## How I picked one of the crystals that contain silicon for its band gap

I searched 12 crystals that contain silicon for a band gap of 2.9 eV, with a tolerance of 0.1 eV, calculating one candidate at a time with LAK in VASP. For the structures I used HSE06 relaxations done in advance, with a different method from the one used here. These are the candidates and their mean atomic mass, which I already had.

```
candidate      structure  mean atomic mass (u)
Li2HgSiSe4          Ama2                  69.8
GaSiO3             P-31m                  29.2
HfCd4SiO8           P2/m                  56.0
TiSiO4            P6_3mc                  23.3
CdSiAsP               Cc                  61.6
Ti3SiO8             P3m1                  25.0
Ag2SiSe3          Cmc2_1                  80.1
SiGe6O8            F-43m                  39.5
TiSi3O8             P3m1                  21.7
Cd4Si3GeAs4P4         P1                  64.4
Li2HgSiSe4         I-42m                  69.8
MgSiP2             I-42d                  28.6
```

In earlier results for crystals that contain silicon, the ones with a higher mean atomic mass mostly had a smaller band gap, which is what I used here.

I started with Ti3SiO8, which gives 4.1 eV.

With the value too high, the next candidate is HfCd4SiO8, with a higher mean atomic mass (56.0 u). It yields 1.9 eV.

Linearly, the last two results point to a mean atomic mass of about 41.9 u. The nearest remaining crystal is SiGe6O8 with 39.5 u. It comes out at 2.9 eV.

So this is the crystal I was looking for.